Finding the strain along [100] under uniaxial stress at which ZrMoSi3Ge (Amm2) reaches a target volume per atom

At what strain along [100] under uniaxial stress is the volume per atom of ZrMoSi3Ge (Amm2) 15.02 Å³, to within 0.01 Å³? We find out with PET-OMAD-S calculations in UPET 0.3.1. Runs are possible only at -2.25, -1.5, -0.75 and 0 %.

Starting at -1.5 %, the calculation returns 14.90 Å³. The value so far is too low. Since stretching a crystal usually gives it more volume, the next run uses -0.75 %. It gives 14.96 Å³.

By a straight line through the two latest runs, the target falls at about 0.00 %. The closest setting, 0 %, yields 15.02 Å³. With this result inside the tolerance, the search ends. It takes three runs in all.

All runs described above appear here in the order of their execution.

| strain (%) | volume per atom (Å³) |
|---|---|
| -1.5 | 14.90 |
| -0.75 | 14.96 |
| 0 | 15.02 |